### Determination of the biaxial strain in the (001) plane at which Al4Bi2O9 (Pbam) attains a specified in-plane stress

A value of the biaxial strain in the (001) plane is sought for which Al4Bi2O9 (Pbam) has an in-plane stress of −2.22 GPa, within 0.50 GPa. The in-plane stress is calculated with PBEsol using VASP. No settings other than -2, -1, +1 and +2 % are available for runs.

A first calculation is made at +2 %, with the result 4.43 GPa.

Because more stretching needs more tensile stress, a value that is too high indicates on which side the search should continue. Accordingly, −1 % is tried next, and −2.48 GPa is obtained.

The result agrees with the target, −2.22 GPa, to within the tolerance. The search is therefore stopped.

Interpolating between the runs, a value of exactly −2.22 GPa is expected at about −0.89 %.